PBE calculations in GPAW 26.7.0 are used to find the pressure at which the mean nearest-neighbour distance of Si3GeSn2 (I-4m2) equals 2.5282 Å to within 0.0020 Å. Runs are available at 0, 1, 2 and 3 GPa and at no other settings.

We begin at 0 GPa and obtain 2.5430 Å. The value obtained so far is too high. Since pressure usually brings the atoms closer together, the next run uses 2 GPa, which gives 2.5167 Å. From the last two results, a linear estimate places the target at roughly 1.1 GPa. The run at 1 GPa, the nearest available setting, yields 2.5294 Å. That is within the tolerance, and the search stops here, after three runs in total.